Among 12 point defects in crystals that contain nitrogen, find one with a defect formation energy of 2.5 eV (tolerance 0.3 eV). Calculations: LDA in Quantum ESPRESSO 7.5, one candidate per run. Previous calculations provide the outward shift of the neighbours for each candidate, listed below.

```
candidate,crystal structure,defect,mean outward shift of neighbours (Å)
ScAlInN3,P3m1,"Al vacancy, cell of 23 atoms",0.142
Ga4P3N,Amm2,"N vacancy, cell of 31 atoms",0.165
MgGePb2N4,I-4,"Pb vacancy (site 1 of 2), cell of 31 atoms",0.072
GaN,zinc blende,"N vacancy, cell of 31 atoms",-0.060
GaIn2N3,P3m1,"N vacancy (site 2 of 6), cell of 35 atoms",-0.106
Si2GeN4,R3m,"Ge vacancy (4-fold site), cell of 27 atoms",0.134
Ti4CN3,Pmmm,"C-on-N antisite (site 1 of 2), cell of 32 atoms",-0.009
Ti3WN4,P-3m1,"N vacancy (next to 6 Ti), cell of 31 atoms",0.041
SiGeSnN4,P2_1/m,"Si-on-Ge antisite, cell of 28 atoms",-0.083
Y2Sc3N5,R-3m,"Sc vacancy (site 1 of 2), cell of 29 atoms",0.171
GaAl3N4,P3m1,"Al vacancy (site 2 of 3), cell of 31 atoms",0.218
ZrTiN2,R-3m,"Ti vacancy, cell of 31 atoms",0.091
```

Among point defects in crystals that contain nitrogen, those with a larger outward shift of the neighbours have mostly had a higher defect formation energy in earlier results. That guides which candidate to try.

The first candidate is the Si-on-Ge antisite in SiGeSnN4, with a defect formation energy of −2.4 eV. Fell short. Next, the N vacancy in Ti3WN4, whose outward shift of the neighbours is larger at 0.041 Å, gives 4.4 eV. Linear estimate: the target sits at an outward shift of the neighbours near 0.006 Å. Of the remaining candidates, the C-on-N antisite in Ti4CN3 (−0.009 Å) is closest, giving 2.4 eV. So this one matches 2.5 eV, and the search ends here.